### Search among films with (10-10) faces by surface energy

Among 11 films with (10-10) faces, the aim is a surface energy of 3.01 J/m² within 0.10 J/m². Candidates are calculated one after another with PBEsol in Quantum ESPRESSO 7.5.

Known values of mean nearest-neighbour distance, from earlier calculations, are collected in the table below for all candidates.

| candidate | crystal structure | film | mean nearest-neighbour distance (Å) |
|---|---|---|---|
| ZrTaC2(10-10) | R-3m | 5.6 Å | 2.0715 |
| Zr2CN(10-10) | R-3m | 5.7 Å | 2.0950 |
| YMgTl(10-10) | P-62m | 19.4 Å | 2.9836 |
| BaCl2(10-10) | P-62m | 6.9 Å | 2.9802 |
| Hf2S(10-10) | P6_3/mmc | 11.6 Å | 2.5566 |
| NaS(10-10) | P-62m | 11.0 Å | 2.4509 |
| CoCuSn2(10-10) | P-3m1 | 6.9 Å | 2.4948 |
| Ti2NCl(10-10) | P-3m1 | 5.3 Å | 2.2111 |
| HfN(10-10) | NiAs type | 5.4 Å | 2.1627 |
| Ni2Ge(10-10) | P6_3/mmc | 10.3 Å | 2.3453 |
| TiTa2C3(10-10) | P-3m1 | 10.8 Å | 2.0736 |

In earlier results for films with (10-10) faces, those with a larger mean nearest-neighbour distance were mostly the ones with a lower surface energy. This is used to pick the next candidate.

The first candidate is HfN(10-10), with a surface energy of 2.30 J/m². The next candidate, ZrTaC2(10-10), has a smaller mean nearest-neighbour distance (2.0715 Å), as the last result was too low. It gives 3.87 J/m². A straight line through the last two results puts the target at a mean nearest-neighbour distance of about 2.1215 Å. Of the candidates left, Zr2CN(10-10) comes nearest (2.0950 Å), and it gives 3.44 J/m². For a target of 3.01 J/m², the expected mean nearest-neighbour distance range is 2.0950 Å to 2.1627 Å, given the results so far and the rule that steered the search. Among the candidates not yet tried, none lies in it. The closest computed value is 3.44 J/m², belonging to Zr2CN(10-10).